Our aim is to find the number of layers at which GaInS2 (P6_3mc) has a minimum direct gap of 0.84 eV, within 0.06 eV. To this end we carry out a series of optB88-vdW calculations in SIESTA. Before these calculations were made, the crystal structures had been relaxed with a different method, r2SCAN+D3(BJ). We should keep in mind that runs are possible only at 1, 2, 3 and 4 layers.

The search opens with a run at 1 layer, which gives 2.12 eV.

A value that is too high at an end of the range tells us which way to go, since settings exist on one side only. The next step is 3 layers, and this run gives 1.18 eV.

Going on in the same direction, to 4 layers, because the last step did not go far enough, we obtain 0.86 eV.

Since this is within the tolerance of the target, the search ends at this point.